## Setting the band gap of SiGe3 (P6_3mc) by thickness of a hydrogen-capped film with (10-10) faces

For SiGe3 (P6_3mc), which thickness of a hydrogen-capped film with (10-10) faces gives a band gap of 0.839 eV within 0.060 eV? Calculations with WC in SIESTA 5.4.2 answer this. All geometries come from a prior relaxation with LDA. We can run at 3.4, 6.8, 10.2 and 13.6 Å and at no other setting.

First run, at 6.8 Å: 1.154 eV.

Above target. We try 10.2 Å to learn which way to move. It gives 0.858 eV. The target was 0.839 eV. This result is within the tolerance, so the search stops.